# Finding a crystal with a wanted formation energy among crystals that contain zirconium

I searched 12 crystals that contain zirconium for a formation energy of -0.831 eV/atom, allowing 0.100 eV/atom. The calculations were made with PBEsol in VASP, one candidate after another. The following table gives the mean nearest-neighbour distance of the candidates, taken from earlier calculations.

\begin{tabular}{lrr}
\hline
candidate & structure & mean nearest-neighbour distance (Å) \\
\hline
Zr2BC & P4/mmm & 2.378 \\
Zr2HfO6 & Immm & 2.180 \\
Zr2AlTlO6 & Amm2 & 1.968 \\
ZrSi2SnO8 & Immm & 1.845 \\
Ce3ZrO8 & Pm-3m & 2.261 \\
ZrPdGe & half-Heusler & 2.638 \\
Zr2P & P-62m & 2.701 \\
Ba2ZrO4 & I4/mmm & 2.252 \\
Zr2Hf2C3N & R3m & 2.280 \\
ZrTiSi2 & Pmmm & 2.696 \\
ZrZn3 & P6\_3/mmc & 2.695 \\
CaZrHfPbO6 & F-43m & 2.216 \\
\hline
\end{tabular}

For crystals that contain zirconium, earlier results indicate that the formation energy is mostly higher where the mean nearest-neighbour distance is larger. The choice of candidates followed this.

1. I began with ZrTiSi2, whose formation energy came out as -0.601 eV/atom.
2. As the value was too high, I moved to ZrPdGe, whose mean nearest-neighbour distance of 2.638 Å is smaller. It gave -0.825 eV/atom.

The search can stop here, as this crystal matches the target value, -0.831 eV/atom.